Runs with EAM in LAMMPS 22 Jul 2025 are used to find the biaxial strain in the (001) plane at which TaWMo (Fmm2) reaches a density of 15.032 g/cm³. A deviation of up to 0.050 g/cm³ is accepted. Calculations are available only at -3, -1.5, 0, +1.5 and +3 %.

The first run is at 0 %. It gives 15.554 g/cm³. A result that is too high calls for a change of setting. The change is chosen because stretching a crystal usually lowers its density. +1.5 % is taken next. It yields 15.300 g/cm³. A linear estimate from the last two runs puts the target near +3.1 %. The closest setting that can be used is +3 %. The run there gives 15.060 g/cm³. This is within the tolerance. The search ends here.